# Choice of strain along [001] under uniaxial stress for a target density of states near the Fermi level in GaCo (CsCl type)

This entry determines, by HISS calculations in the unnamed plane-wave code, the strain along [001] under uniaxial stress at which GaCo (CsCl type) attains a density of states near the Fermi level of 0.260 states/eV per atom within 0.004 states/eV per atom. Before these calculations I relaxed the crystal structures with a different method, r2SCAN. For this question I am restricted to runs at 0, +1.2, +2.4 and +3.6 %.

At 0 % the result is 0.249 states/eV per atom.

The first run used a setting at one end of the available range, and its result was too low. Only the settings on one side of it are left, so I run +1.2 % next. It gives 0.258 states/eV per atom. This is within the tolerance, so I stop here.